# A survey of crystals of two elements for a target transverse speed of sound

The question is which of 15 crystals of two elements has a transverse speed of sound of 4.756 km/s, to within 0.100 km/s. The transverse speed of sound is calculated for one candidate at a time with the unnamed code at the r2SCAN+SOC level. For each candidate the mean nearest-neighbour distance has been computed before, and the results are set out here.

| candidate | mean nearest-neighbour distance (Å) |
|---|---|
| TaIr3 (Cu3Au type) | 2.756 |
| RuSi (CsCl type) | 2.523 |
| Si4Sn (C2/m) | 2.393 |
| TcO3 (ReO3 type) | 1.866 |
| CdTe (wurtzite) | 2.839 |
| LuIn3 (Cu3Au type) | 3.222 |
| ReO3 (ReO3 type) | 1.873 |
| NbZn2 (cubic Laves) | 2.643 |
| ZrIr3 (Cu3Au type) | 2.797 |
| TiPd3 (Cu3Au type) | 2.753 |
| LaPd3 (Cu3Au type) | 2.971 |
| CdS (wurtzite) | 2.543 |
| SnSe (rock salt) | 3.007 |
| TiRu (CsCl type) | 2.656 |
| Al2Mo (P6/mmm) | 2.586 |

Among crystals of two elements, a larger mean nearest-neighbour distance has generally gone together with a lower transverse speed of sound in earlier results. The search makes use of this.

For ZrIr3, the first crystal calculated, the transverse speed of sound is 3.010 km/s. This is too low, so a crystal with a smaller mean nearest-neighbour distance is taken next: Si4Sn, whose mean nearest-neighbour distance is 2.393 Å. It gives 4.056 km/s. The next candidate, ReO3, has a smaller mean nearest-neighbour distance, namely 1.873 Å, since the last result was too low. Its value is 4.314 km/s. To raise the result, a candidate with a smaller mean nearest-neighbour distance is needed, and TcO3 (1.866 Å) is calculated next, giving 5.202 km/s. Taken together, the results so far and the rule that guided the search require the sought crystal to have a mean nearest-neighbour distance between 1.866 Å and 1.873 Å, yet none of the candidates still untried falls within that interval. The closest result, 4.314 km/s, was that of ReO3.